## Which value of the strain along [001] under uniaxial stress gives HfSO (P2_13) the required volume per atom

The task: find the strain along [001] under uniaxial stress at which HfSO (P2_13) has a volume per atom of 15.208 Å³, give or take 0.020 Å³. Each trial is a PET-OMat-S calculation run in UPET. Keep in mind that results can be obtained for -3, -1.5, 0, +1.5 and +3 % only, so those are the settings we can check.

Run one is at +3 % and yields 15.522 Å³.
So far the result is too high. Here it helps that stretching a crystal usually gives it more volume. Following that, we move to 0 %, which gives 15.375 Å³.
The last two runs define a straight line that meets the target at around −3.4 %. At −3 %, the closest setting, we get 15.211 Å³.
That is close enough to the target of 15.208 Å³, and we can stop.